# Which of the crystals of space group C2/m that contain sulfur has the minimum direct gap we are after?

Here we search for a minimum direct gap of 0.42 eV, within 0.04 eV, among 9 crystals of space group C2/m that contain sulfur. Candidates are calculated one at a time with LDA in CP2K 2026.2.

Before starting, here is the mean atomic mass of every candidate:

```
candidate	mean atomic mass (u)
Pb5Te4S	157.8
MoSeS	69.0
CdSn2PbS4	85.7
BiSbS3	85.4
Mo2SeS3	61.2
Ca5SeS4	40.8
Zr3Se2S4	62.2
Sb2S3	67.9
BiS2	91.0
```

For crystals of space group C2/m that contain sulfur, a higher mean atomic mass mostly goes with a smaller minimum direct gap, according to earlier results. This helps us decide which candidate to try.

1. The first candidate is Mo2SeS3, and its minimum direct gap comes out as 1.43 eV.
2. That is too high, so the next candidate should have a higher mean atomic mass: BiS2, with 91.0 u. It gives 1.09 eV.
3. Fitting a straight line through the last two results, the target lies near a mean atomic mass of 149.7 u. So we try Pb5Te4S, with a mean atomic mass of 157.8 u, and obtain 0.45 eV.

That is close enough to the target of 0.42 eV, so the search ends with this crystal after three runs.